The question here is which of 11 crystals with the Heusler structure has an elastic constant C12 of 53.92 GPa, within 3.00 GPa. We calculate the elastic constant C12 one candidate at a time, with SevenNet-l3i5 in SevenNet.

From earlier calculations, the mean nearest-neighbour distance of every candidate is already known:

```json
[
  {"candidate": "FeRu2Sn", "mean nearest-neighbour distance (Å)": 2.68},
  {"candidate": "TaFe2W", "mean nearest-neighbour distance (Å)": 2.63},
  {"candidate": "LuYCu2", "mean nearest-neighbour distance (Å)": 2.97},
  {"candidate": "Ni2AuSn", "mean nearest-neighbour distance (Å)": 2.68},
  {"candidate": "Ni2CuSn", "mean nearest-neighbour distance (Å)": 2.59},
  {"candidate": "AuPt2Sn", "mean nearest-neighbour distance (Å)": 2.85},
  {"candidate": "AlFe2Mo", "mean nearest-neighbour distance (Å)": 2.54},
  {"candidate": "Ni2AgSn", "mean nearest-neighbour distance (Å)": 2.68},
  {"candidate": "CoRu2Sn", "mean nearest-neighbour distance (Å)": 2.67},
  {"candidate": "MnCo2Sb", "mean nearest-neighbour distance (Å)": 2.61},
  {"candidate": "Cu2PdSn", "mean nearest-neighbour distance (Å)": 2.70}
]
```

The search draws on a trend seen in earlier results for crystals with the Heusler structure: a larger mean nearest-neighbour distance mostly comes with a lower elastic constant C12.

We start with FeRu2Sn, which gives 210.86 GPa.

Too high, so we pick a candidate with a larger mean nearest-neighbour distance. LuYCu2 has 2.97 Å and gives 55.18 GPa.

That matches 53.92 GPa within the tolerance, so this crystal is the one, found after two runs.